The aim is to establish the pressure for which the change in volume per atom of InAg3O2 (Cmme) lies within 0.5 % of −15.2 %. To this end, runs at several settings were made with r2SCAN in the unnamed plane-wave code. The available settings are restricted to 2, 4, 6 and 8 GPa, and no intermediate values can be computed.

The search begins at 6 GPa, where the value obtained is −13.1 %.

The value exceeds the target. One run alone does not indicate the direction of change, so a further run follows at 4 GPa, giving −9.9 %.

Drawing a straight line through the two most recent results, one expects the target at roughly 7.3 GPa. At 8 GPa, the nearest setting to this, the value is −15.3 %.

This value lies within the tolerance, so no further runs are needed.